Problem: find the biaxial strain in the (001) plane for which the density of AuPdPb4 (I422) is 11.979 g/cm³, within 0.020 g/cm³. Method: calculations with PBE, carried out in GPAW 26.7.0. Keep in mind that the crystal can be computed at -2.4, -1.2, 0, +1.2 and +2.4 % only.

We start at 0 %. The result is 12.240 g/cm³.

It is known that stretching a crystal usually lowers its density. Since the value so far is too high, this points the search toward +2.4 %, and that setting gives 11.989 g/cm³.

That result is close enough to 11.979 g/cm³, and the search stops after two runs.